**Finding the share of Ga replaced by Sc that gives GaInCu2O4 (P-3m1) a chosen lattice parameter c**

Using PBE in CP2K, we search for the share of Ga replaced by Sc at which the lattice parameter c of GaInCu2O4 (P-3m1) comes to 11.6309 Å, allowing a deviation of 0.0050 Å. We can run the calculation only at 0, 33.3, 66.7 and 100 %.

We begin at 0 % and obtain 11.7336 Å. An extreme setting starts the search, and its result exceeds the target. This leaves candidates on one side only. Among them, 66.7 % comes next and gives 11.6539 Å. A straight line through the last two runs reaches the target at about 86 %. The nearest available setting is 100 %, and it gives 11.6330 Å. This meets the target 11.6309 Å within the tolerance and ends the search after three runs.